Problem: at which biaxial strain in the (10-10) plane does the mean nearest-neighbour distance of TiS (NiAs type) reach 2.441 Å, within 0.001 Å? Calculations with r2SCAN+rVV10 in VASP answer this. The calculations are restricted to the settings -2.4, -1.6, -0.8 and 0 %.

A first calculation at 0 % returns 2.472 Å. The value so far is too high. Since stretching a crystal usually moves its atoms apart, the next run uses -1.6 %. It gives 2.451 Å.

From the last two runs, a straight line puts the target near -2.36 %. Taking the closest setting, -2.4 %, gives 2.442 Å. The deviation from the target 2.441 Å is within the tolerance. The search ends here.